To determine the biaxial strain in the (111) plane at which ScAl (CsCl type) attains a density of states near the Fermi level of 0.399 states/eV per atom, within 0.004 states/eV per atom, a series of PBEsol calculations was carried out in the unnamed code. Calculations are available only at 0, +1.5, +3 and +4.5 %, so the search is confined to these settings.

A first run at +3 % produces 0.450 states/eV per atom.

The result lies above the target. To find out which way to go, a further run at +1.5 % was performed, which gives 0.421 states/eV per atom.

From the last two runs, a linear estimate puts the target at roughly +0.4 %. The closest setting that can be used is 0 %, where the value is 0.399 states/eV per atom.

This is close enough to the target of 0.399 states/eV per atom, and the search ended after three runs.